# Searching crystals of space group R3 for a chosen elastic constant C44

We look for a crystal among 10 crystals of space group R3 whose elastic constant C44 is 38.2 GPa, within 2.0 GPa. The elastic constant C44 is calculated with PET-OMat-S, using UPET, for one candidate after the other. For each candidate we already have the volume per atom from previous calculations:

```
candidate  volume per atom (Å³)
TiNiBi2S6                  21.6
In7As6P                    29.2
ScBBi2O6                   14.4
Mg2NbAlS6                  20.5
LaFe2SbO6                  12.7
NiIr3Si4                   13.1
LaScBi2O6                  15.9
CdCo2SnO6                  10.9
Ni4Si3Ge                   11.9
AlNi2SbO6                  10.3
```

The choice of candidate is guided by earlier results for crystals of space group R3, in which a larger volume per atom mostly came with a lower elastic constant C44.

The first candidate is TiNiBi2S6, with an elastic constant C44 of 24.7 GPa. The value lies below the target. We therefore choose a crystal with a smaller volume per atom, namely LaScBi2O6 (15.9 Å³), which gives 37.6 GPa. That is close enough to 38.2 GPa, and the search among the crystals is complete.